To determine at which pressure the density of BaClF (P4/nmm) comes to 4.47 g/cm³ (within 0.01 g/cm³), we performed a series of PET-OMat-S calculations with UPET 0.3.1. Runs can be carried out only at 0, 0.5, 1 and 2 GPa, with no intermediate settings.

A first calculation at 0 GPa gives a value of 4.37 g/cm³. So far the value is too low. It is known that pressure raises the density, and the search therefore continues with 1 GPa, for which we obtain 4.47 g/cm³. Since this is within the tolerance, the search is complete after two runs.